For CdGeN2 (Pna2_1), the aim is a band gap of 0.993 eV, within 0.010 eV, and the thickness of a film with (010) faces needed for it is sought through calculations with PBEsol in CP2K 2026.2. Prior to the calculations, HSE06 was used to relax the crystal structures. Runs could be performed at 3.4, 6.9, 10.3 and 13.7 Å and at no other settings.

The search begins at 6.9 Å, which gives 1.038 eV. Too high as it stands, the result leaves the direction open, so the next run is placed at 3.4 Å. It gives 1.435 eV.

The last step went the wrong way, so the next run is at 10.3 Å, on the other side. It gives 0.995 eV. Since this is within the tolerance of the target value, the search was complete after three runs.